The pressure at which SnO2 (rutile) reaches a given volume per atom

The runs below search for the pressure that gives SnO2 (rutile) a volume per atom of 11.90 Å³, allowing 0.02 Å³ either way. They were done with rigid-ion Morse in LAMMPS 22 Jul 2025. Within this data set, results can only be looked up at 0, 1.5, 3 and 6 GPa.

The first run, at 0 GPa, gives 11.97 Å³. So far the value is too high. It is known that pressure lowers the volume per atom. This points to 1.5 GPa as the next setting, and the run there gives 11.89 Å³.

This is within the tolerance, and the search ends after two runs. Interpolated between the runs, the point where the value is exactly 11.90 Å³ lies at about 1.31 GPa.